The ionisation energy of films that contain cadmium: locating a chosen value

Here 15 films that contain cadmium are searched for an ionisation energy of 5.483 eV, within 0.060 eV, with one candidate at a time calculated by PW91 in GPAW 26.7.0. The crystal structures had been relaxed with PBE before these calculations.

Listed below is the band gap of each candidate, taken from earlier calculations.

| candidate | crystal structure | film | band gap (eV) |
|---|---|---|---|
| ZnCd3Te2Se2(010) | Cm | 6.6 Å | 1.5 |
| ZnCd2Te3(11-20) | P3m1 | 9.2 Å | 1.4 |
| Cd2Si2BiAs3(11-20) | – | 8 Å, Bi at the surface | 0.2 |
| CdSiAs2(11-20) | – | 8 Å, As at the surface | 0.3 |
| ZnCdSeS(11-20) | P3m1 | 8.2 Å | 1.9 |
| Cd2Si2As3P(11-20) | – | 8 Å, P at the surface | 0.4 |
| ZrCdSeC(11-20) | P3m1 | 8.0 Å | 0.9 |
| MgZnCd2Te4(010) | Cm | 6.9 Å | 1.7 |
| MnCdSe2(11-20) | R3m | 8.6 Å | 0.5 |
| CdTe(10-10) | wurtzite | 16.1 Å | 1.1 |
| ZnCd2SeS2(010) | Imm2 | 4.1 Å | 2.0 |
| CdZnS2(10-10) | P6_3mc | 6.9 Å | 1.5 |
| MgCdS2(11-20) | P3m1 | 8.2 Å | 2.4 |
| CdS(11-20) | wurtzite | 10.5 Å | 1.7 |
| Cd2Si2SbAs3(11-20) | – | 8 Å, Sb at the surface | 0.2 |

Earlier results for films that contain cadmium show that those with a larger band gap mostly have a higher ionisation energy, which guides the choice among these candidates. The search starts with ZnCd2SeS2(010), which gives 5.597 eV. Since the result is too high, the next candidate has a smaller band gap. This is ZnCdSeS(11-20), at 1.9 eV, and it gives 6.080 eV. With ZnCdSeS(11-20), the result moved further from the target, against the guide, so the band gap alone does not settle the matter. The search goes on. With the result above the target, CdTe(10-10) is chosen for its smaller band gap of 1.1 eV. It gives 5.359 eV. Taking a straight line through the last two results, a band gap of about 1.2 eV should meet the target. This makes ZnCd2Te3(11-20), at 1.4 eV, the next choice, and it gives 5.359 eV. Too low a result calls for a larger band gap, and ZnCd3Te2Se2(010), with 1.5 eV, gives 5.471 eV. Since this is within the tolerance of the target value, this crystal is the one that was looked for, found after five runs.